The task is to find the biaxial strain in the (001) plane at which the minimum direct gap of SrTiO3 (P4mm) reaches 2.559 eV, within 0.010 eV. This is determined by calculations with r2SCAN in the unnamed plane-wave code. Calculations are available only at the following settings: -0.8, 0, +0.8 and +1.6 %.

The first run, at 0 %, gives 2.732 eV. The value lies above the target. To fix the direction, a further run at -0.8 % is made. It gives 2.829 eV.

A linear estimate from the last two points puts the target near +1.43 %. The run at +1.6 %, the closest available setting, gives 2.557 eV. The result is within the tolerance, so no further runs are needed. Total: three runs.